Tuning the density of TiTaW2Mo4 (P4/mmm) by biaxial strain in the (001) plane

Goal: a density of 12.94 g/cm³ for TiTaW2Mo4 (P4/mmm), within 0.02 g/cm³, by choice of biaxial strain in the (001) plane. The runs are done with PET-OMAD-S in UPET 0.3.1. The choice of settings is limited to 0, +0.75, +1.5 and +2.25 %.

We start at 0 % and obtain 13.05 g/cm³. It is known that stretching a crystal usually lowers its density. The value so far is too high, so the next run uses +1.5 %, with a result of 12.83 g/cm³. The last two runs define a line that meets the target near +0.75 %. Running at +0.75 %, the nearest setting, gives 12.94 g/cm³. The value is close enough to the target, so the search ends after three runs.